At which strain along [111] under uniaxial stress the volume per atom of GeC (zinc blende) comes to 12.026 Å³, within 0.020 Å³, is settled here by calculations with r2SCAN in the unnamed code. Within this work, runs are possible at 0, +1.2, +2.4 and +3.6 % and at no other settings.

The first run, at 0 %, gives 11.913 Å³. It is known that stretching a crystal usually gives it more volume. With the present value too low, the next run therefore uses +1.2 %, which yields 12.028 Å³. The tolerance is satisfied at this point, which concludes the search. Interpolating between the runs gives about +1.18 % as the setting for exactly 12.026 Å³.